Dependence of the volume per atom of Mg4ZnO5 (R-3m) on the strain along [0001] under uniaxial stress

The question here is which strain along [0001] under uniaxial stress gives Mg4ZnO5 (R-3m) a volume per atom of 9.340 Å³, within 0.006 Å³. It is answered by a series of PBEsol calculations in VASP. Calculations are available only at the settings -1.5, -1, -0.5 and 0 %.

The initial run is made at 0 % and gives 9.415 Å³. At this stage the value was too high. It is known that stretching a crystal usually gives it more volume. The search therefore turned to -1 %, and the result was 9.357 Å³. A straight line through the last two runs reaches the target at about -1.29 %. The nearest available setting is -1.5 %, which gives 9.329 Å³. Although the target of 9.340 Å³ lies between the results for -1.5 % and -1 %, which are adjacent settings, neither result is within the tolerance. Of the two, -1.5 % comes closest, giving 9.329 Å³. Interpolating linearly between them, the target would be reached at about -1.30 %.